# Choosing the isotropic strain at which AlN (wurtzite) attains a required band gap

At which isotropic strain does the band gap of AlN (wurtzite) reach 4.91 eV, to within 0.01 eV? Calculations with LDA in the unnamed plane-wave code are used to find out. Runs are possible at -3, -2.4, -1.8, -1.2 and 0 % and at no other settings.

We begin at 0 %, which gives 4.42 eV. With the first run already at an end of the range and its value too low, there was just one direction left to go. Moving that way to -1.8 % gave 4.91 eV. This is within the tolerance of the target, and the search is complete.